Finding the strain along [1-100] under uniaxial stress that gives NbCo2 (P6_3/mmc) the wanted volume per atom

We want to know at what strain along [1-100] under uniaxial stress the volume per atom of NbCo2 (P6_3/mmc) comes to 12.37 Å³, give or take 0.01 Å³. To find out, we run r2SCAN in VASP 6.6.1. The settings we are able to run are 0, +0.8, +1.6 and +2.4 %, and no others.

Our starting point is +1.6 %, with a result of 12.46 Å³. It helps to remember that stretching a crystal usually gives it more volume. Our value is too high, so +0.8 % is the next setting on the right side, and it gives 12.41 Å³. A linear estimate from the last two runs points to about +0.16 %. We take 0 %, the closest available setting, and get 12.37 Å³. This value is close enough to the target, and we stop after three runs.